The question here is which of 12 crystals that contain cadmium has a shear modulus of 6.8 GPa, within 0.7 GPa. The shear modulus is calculated with PET-OMAD-S in UPET, for one candidate at a time. The table below gives the volume per atom of every candidate, taken from earlier calculations.

| candidate | structure | volume per atom (Å³) |
|---|---|---|
| TiCdBi2 | R3m | 27.762 |
| Ca4ZnCdN4 | Cmmm | 16.186 |
| CdPbS2 | R-3m | 22.541 |
| Zn6CdHgS8 | P3m1 | 20.566 |
| Sr2TlCdHg4 | R-3m | 25.677 |
| ZnCdSeS | R3m | 23.519 |
| Cd5Se4S | I-4m2 | 27.429 |
| Cd4Se3S | P-4m2 | 27.251 |
| CdHg2SeS2 | Cmc2_1 | 26.203 |
| CdSnF6 | R-3 | 15.616 |
| Cd2Sn2TeSe3 | P4/mmm | 25.378 |
| Zn2Cd2TeSe3 | R3m | 26.615 |

Earlier results for crystals that contain cadmium show that those with a larger volume per atom mostly have a lower shear modulus. This guides the choice among the candidates.

1. The first candidate is CdSnF6, whose shear modulus comes out as 14.7 GPa.
2. This is too high, so a crystal with a larger volume per atom comes next: Zn6CdHgS8, whose volume per atom is 20.566 Å³. It gives 27.3 GPa.
3. The result for Zn6CdHgS8 has moved away from the target, against the rule of thumb, so the volume per atom cannot be all that counts. The search nevertheless goes on. As the last result is too high, we move to TiCdBi2, whose volume per atom is larger at 27.762 Å³, and obtain 7.1 GPa.

That agrees with 6.8 GPa within the tolerance, so this crystal is the one we were looking for.